The task is to find the biaxial strain in the (001) plane at which Al2Ga3InN6 (Cm) has a band gap of 2.065 eV, to within 0.006 eV. I use r2SCAN in VASP for the runs. In this workflow I am limited to the settings -1, 0, +1 and +2 %.

The first run, at 0 %, gives 2.083 eV. Too high so far. I need a second point to see the direction, and the run at -1 % gives 2.103 eV. A straight line through the last two runs reaches the target at about +0.9 %. The nearest available setting is +1 %, which gives 2.054 eV. This search found no setting within the tolerance. The target, 2.065 eV, lies between the results of the neighbours 0 % and +1 %. I keep +1 % as the closest, with 2.054 eV, and a linear estimate between the two gives about +0.6 %.